Finding the pressure that gives CdCl2 (R-3m) the wanted lattice parameter a

Using PBE+D3(BJ) in CP2K, we look for the pressure at which the lattice parameter a of CdCl2 (R-3m) equals 3.8515 Å to within 0.0070 Å. Keep in mind that calculations are available only at 0, 1.5, 3 and 6 GPa, so the answer has to be one of these settings.

At 0 GPa, the first calculation yields 3.8953 Å. So far the result is too high. Recall that pressure usually shortens the lattice parameters. Following that, we try 1.5 GPa next and obtain 3.8536 Å. That is close enough to the target of 3.8515 Å, and the search ends after two runs.